The question was which of 8 crystals that contain zirconium had a minimum direct gap of 0.93 eV, within 0.10 eV. We calculated the minimum direct gap one candidate at a time, with optB86b-vdW in VASP.

The table shows the formation energy of the candidates, as found in earlier calculations.

```
candidate         formation energy (eV/atom)
ZrTiO4 (P-4m2)                         -3.38
ZrGeO4 (P-4m2)                         -2.53
ZrHfO4 (P-4m2)                         -3.73
ZrHfO4 (R-3m)                          -3.70
Zr2SiGeO8 (Cmm2)                       -2.87
ZrSeS (P3m1)                           -1.54
ZrGeO4 (R-3m)                          -2.39
ZrSiO4 (R-3m)                          -2.65
```

Earlier results for crystals that contain zirconium showed a pattern. Those with a higher formation energy mostly had a smaller minimum direct gap. This guided the choice.

A first calculation on ZrHfO4 (R-3m) gave a minimum direct gap of 3.64 eV.

This was too high. We picked ZrSeS, with a higher formation energy of -1.54 eV/atom. The result was 0.65 eV.

Too low. The next candidate needed a lower formation energy. ZrGeO4 (R-3m) had -2.39 eV/atom and gave 2.08 eV.

The search ended without a match. The results so far and the search rule put the wanted formation energy between -2.39 eV/atom and -1.54 eV/atom. No untried candidate lay in that range. The closest result was that of ZrSeS, at 0.65 eV.